We want to find the biaxial strain in the (0001) plane at which ReMoSeS3 (P3m1) has a density of states near the Fermi level of 0.603 states/eV per atom, within 0.020 states/eV per atom. To find it, we use calculations with optB88-vdW, carried out in CP2K. The crystal structures were relaxed beforehand with PBE+D3(BJ), a different method from the one used for these values. Calculations are available only at the following settings: -3, -1.5, 0, +1.5 and +3 %.

Our starting point is -3 %, which gives 0.254 states/eV per atom.

Since the first run already sat at one end of the range of settings and its value was too low, the remaining candidates all lie on one side of it. Of these, -1.5 % comes next, and it gives 0.335 states/eV per atom.

Taking the last two runs and joining them with a straight line, we expect the target at roughly +3.5 %. The closest available setting, +3 %, gives 0.593 states/eV per atom.

That is close enough to 0.603 states/eV per atom, and the search stops after three runs.